Which of 10 crystals of three elements has a band gap of 6.265 eV, within 0.100 eV, is determined by calculating the band gap for one candidate at a time with AM05 in SIESTA. All structures had previously been relaxed using HSE06. For every candidate, the mean atomic mass is available in advance, as listed here.

\begin{tabular}{lrr}
\hline
candidate & structure & mean atomic mass (u) \\
\hline
LuBiO4 & I4\_1/a & 75 \\
BaReF6 & R-3m & 55 \\
AlCuO2 & R-3m & 31 \\
ScVO4 & I4\_1/amd & 27 \\
Li2MoO4 & spinel & 25 \\
MgSiO3 & R-3 & 20 \\
YVO4 & I4\_1/a & 34 \\
Al2TeSe2 & P1 & 68 \\
Au2MoO4 & spinel & 79 \\
Mg2PN3 & Cmc2\_1 & 20 \\
\hline
\end{tabular}

A trend is known from earlier results for crystals of three elements: a higher mean atomic mass mostly goes with a smaller band gap. It is applied here to guide the choice.

A value of 1.462 eV is calculated for the first candidate, BaReF6. As the last value lies below the target, MgSiO3, with a lower mean atomic mass of 20 u, follows. It yields 6.195 eV. The target of 6.265 eV is met, so this is the crystal that was looked for.